Finding the pressure at which Hg3Te2Se (I-4m2) reaches a target volume per atom

For Hg3Te2Se (I-4m2), I determine with PBEsol calculations in VASP 6.6.1 the pressure at which the volume per atom comes to 29.60 Å³ within 0.20 Å³. Only the settings 0, 2, 4 and 6 GPa could be computed, so the answer has to be chosen from among them.

The initial run at 0 GPa gives a value of 32.69 Å³. At this point my result was too high. It is known that pressure lowers the volume per atom, so the next setting I chose was 2 GPa, and it yielded 31.40 Å³. A linear estimate from the last two points gives about 4.8 GPa. I therefore run at 4 GPa, the nearest available setting, and get 30.36 Å³. A straight line through the last two runs reaches the target at about 5.5 GPa. The nearest available setting is 6 GPa, which gives 29.48 Å³. This is close enough to 29.60 Å³ to meet the tolerance, and I stopped there.

The following table collects these runs in the order I made them.

```
pressure (GPa)  volume per atom (Å³)
0                              32.69
2                              31.40
4                              30.36
6                              29.48
```